We search 11 crystals that contain gallium for a mean nearest-neighbour distance of 2.0943 Å, within 0.0200 Å, and calculate the mean nearest-neighbour distance for one candidate at a time with MACE-MPA-0 in MACE 0.3.16.

The table below lists the known mean atomic mass of each candidate.

```
candidate,structure,mean atomic mass (u)
Al3Ga2As2P3,R3m,46.3
BaGa2SnO6,P4/mmm,49.1
AlGa2SbP2,P3m1,58.4
AlGa2N3,P-3m1,34.7
Al6Ga2As7P,Cm,53.5
GaBSO2,Ima2,28.9
Ga6SbAs3PN,Cm,67.5
Ga6InAs7,R3m,75.5
AlGaIn2N4,Cm,47.8
Al2GaSb3,Cm,81.5
AlGa2In2As5,Cm,77.1
```

Among crystals that contain gallium, a higher mean atomic mass mostly goes with a larger mean nearest-neighbour distance, according to earlier results. This guides which candidate I pick next. The search opens with Al6Ga2As7P, which gives 2.4529 Å. This is above the target, so we pick a crystal with a lower mean atomic mass next: AlGa2N3, with a mean atomic mass of 34.7 u. It gives 2.0895 Å. The result falls within the tolerance, so this is the crystal the search is after.